**Strain along [010] under uniaxial stress as a route to a target uniaxial stress in CoAgAu2Sn4 (P2/m)**

Task: find the strain along [010] under uniaxial stress that gives CoAgAu2Sn4 (P2/m) a uniaxial stress of −0.32 GPa, within 0.07 GPa. The answer comes from PBEsol calculations done in VASP. A run can be set up at -1, -0.5, +0.5 and +1 %, but not at any other setting.

The search starts at −1 %. The result is −0.69 GPa. So far the result is too low. It is known that more stretching needs more tensile stress. This points to +0.5 % as the next setting, which gives 0.36 GPa. Drawing a straight line through the last two results puts the target near −0.47 %. The next run is at −0.5 %, the nearest setting available, and gives −0.35 GPa. This is within the tolerance. The search is complete.